### Locating a chosen minimum direct gap among crystals that contain silicon

Calculations with r2SCAN, carried out in VASP 6.6.1 for one candidate after another, are used to find which of 15 crystals that contain silicon has a minimum direct gap of 1.8 eV within 0.2 eV.

Values of the formation energy, known from earlier calculations, are available for all candidates and are gathered below.

| candidate | structure | formation energy (eV/atom) |
|---|---|---|
| Si6GeC5 | P31m | -0.06 |
| SiGe | R3m | 0.02 |
| SnSiO4 | I-4 | -2.24 |
| Ru4SiGe3 | R3 | -0.36 |
| ZrHfSi2O8 | C222 | -3.17 |
| Si2Sn | I-4m2 | 0.15 |
| SiGe | P2_1 | 0.01 |
| SiC7 | P3m1 | 0.34 |
| TiSi3O8 | Cmmm | -2.96 |
| Hf3Si5C8 | P-4 | -0.20 |
| Y2ZrSiO7 | Cm | -3.63 |
| In4SiO8 | C2/m | -1.92 |
| TiSiC2 | Pmc2_1 | -0.28 |
| K2SiF6 | Fm-3m | -3.41 |
| SnSiO4 | Fmmm | -2.15 |

For crystals that contain silicon, earlier results link a higher formation energy to a smaller minimum direct gap in most cases. The choice of the next candidate follows this rule. For TiSiC2, the first candidate, the calculation gives 0.9 eV. This is too low, so a crystal with a lower formation energy comes next: In4SiO8, with -1.92 eV/atom. It gives 1.9 eV. That matches the target of 1.8 eV within the tolerance, so this is the crystal that was looked for.